Goal: the biaxial strain in the (001) plane that brings the volume per atom of PtRu (P4/mmm) to 14.22 Å³, within 0.02 Å³. Each run is a calculation with PET-OMAD-S in UPET. For reference, the settings that can be run are -1.6, -0.8, 0, +0.8 and +1.6 %. Values in between cannot be computed directly.

I start at 0 %, which gives 14.12 Å³.

So far the result is too low. It is known that stretching a crystal usually gives it more volume. That points to +1.6 % as the next setting, and it gives 14.35 Å³.

The straight line through the two latest points crosses the target at roughly +0.70 %. At +0.8 %, the nearest setting, the value is 14.23 Å³.

The target of 14.22 Å³ is now met within the tolerance, so the search ends after three runs.